Which of 11 crystals that contain aluminium has a minimum direct gap of 2.805 eV, within 0.200 eV? The minimum direct gap is calculated with rSCAN in VASP, one candidate at a time. Geometries come from an earlier relaxation with PBE.

For all candidates, the mean atomic mass is known in advance:

| candidate | structure | mean atomic mass (u) |
|---|---|---|
| SrZrAl2O6 | P4/mmm | 32.9 |
| KAlH4 | I-4m2 | 11.7 |
| Al2Ga3Sb3As2 | R3m | 77.8 |
| LuAlO3 | I4/mcm | 50.0 |
| AlGaInN3 | I4mm | 42.3 |
| Al3InP4 | P3m1 | 40.0 |
| MgAl4CdO8 | F-43m | 26.6 |
| AlGa4P5 | I-4m2 | 46.1 |
| Al3Ga2Sb4As | Imm2 | 78.2 |
| YAlO3 | R32 | 32.8 |
| AlBN2 | Cm | 16.5 |

In earlier results for crystals that contain aluminium, mean atomic masses and minimum direct gaps mostly move in opposite directions: a higher mean atomic mass, a smaller minimum direct gap. The selection follows this trend.

The first candidate is MgAl4CdO8, with a minimum direct gap of 4.097 eV.

Since that is too high, AlGa4P5, with a higher mean atomic mass of 46.1 u, is next. Result: 1.886 eV.

A straight line through the last two results puts the target at a mean atomic mass of about 38.0 u. Nearest among the rest is Al3InP4 (40.0 u), which gives 2.070 eV.

The result is below the target. We move to a lower mean atomic mass and take YAlO3 (32.8 u), which gives 4.877 eV.

Above the target. Next is SrZrAl2O6, whose mean atomic mass is higher at 32.9 u, with a result of 2.674 eV.

This crystal is the one sought, and the search ends here.